Calculations with PBE+D3(BJ) in VASP determine at which strain along [0001] under uniaxial stress the volume per atom of NiTe2 (CdI2 type) comes to 21.630 Å³ within 0.020 Å³. The available settings are limited to -3, -2, -1 and 0 %.

A first run at 0 % gives a value of 21.744 Å³.

The current value is too high. Since stretching a crystal usually gives it more volume, the next run uses -1 % and gives 21.640 Å³.

The result meets the target of 21.630 Å³ within the tolerance, so the search stops after two runs.